# Finding a crystal with a chosen effective hole mass among crystals of space group P-6m2

To find which of 9 crystals of space group P-6m2 has an effective hole mass of 0.248 mₑ within 0.020 mₑ, I calculated the effective hole mass for one candidate at a time with PBE in FLEUR MaX-R8.1.

From earlier calculations we already know the band gap of each candidate:

```
candidate  band gap (eV)
Y2Te2Se            0.625
HfGaN2F            1.528
Y2MgTe4            1.092
HfInN2F            0.577
ScAlN2             1.699
Y2Te2O             0.566
YAlN2              0.307
Y2MgS4             1.839
Y2Te2S             0.770
```

Earlier results for crystals of space group P-6m2 show that those with a larger band gap mostly have a larger effective hole mass. That is a useful guide when choosing the next candidate. First up is Y2Te2Se, with an effective hole mass of 0.224 mₑ. To bring the value up, the next candidate needs a larger band gap. That is Y2Te2S, with 0.770 eV, which gives 0.246 mₑ. So this crystal is the one, found after two runs.